Finding a crystal with a required elastic constant C33 among crystals that contain barium

We wish to identify which of 16 crystals that contain barium comes within 10.00 GPa of an elastic constant C33 of 63.31 GPa. Each candidate is calculated separately in SevenNet with SevenNet-l3i5.

Earlier calculations have already given the formation energy of every candidate. These values are collected in the following table.

\begin{tabular}{lrr}
\hline
candidate & structure & formation energy (eV/atom) \\
\hline
BaSrNF & R3m & -1.827 \\
BaCa2F6 & P-3m1 & -3.911 \\
BaZn4Si3 & P4/mmm & -0.175 \\
Ba2CuTe3 & P-6 & -0.935 \\
Ba2TaSnO6 & P4/mmm & -2.542 \\
Ba5Se4O & I4/mmm & -2.057 \\
BaSrHf2O6 & P4/mmm & -3.375 \\
Ba2AlSbO6 & P4/mmm & -2.377 \\
BaPt2Se3 & P4\_12\_12 & -0.899 \\
Ba2CoNiSe4 & P4mm & -1.124 \\
BaCeO2F2 & R3m & -3.512 \\
BaZrAl2O6 & P4/mmm & -2.841 \\
BaCd2BiSb & P3m1 & -0.501 \\
BaSr2Ti3O9 & P-3m1 & -3.119 \\
BaTaNO2 & P4mm & -2.325 \\
BaSrTiSnO6 & P4/mmm & -2.645 \\
\hline
\end{tabular}

Among crystals that contain barium, a higher formation energy has mostly gone together with a lower elastic constant C33 in earlier results. This helps us decide which candidate to try next. We begin with BaCd2BiSb. Its elastic constant C33 comes out as 41.02 GPa. Since the value is too low, the next candidate should have a lower formation energy. We take BaPt2Se3 (-0.899 eV/atom) and find 56.58 GPa. Its value matches the target of 63.31 GPa within the tolerance, so this crystal is the one we sought.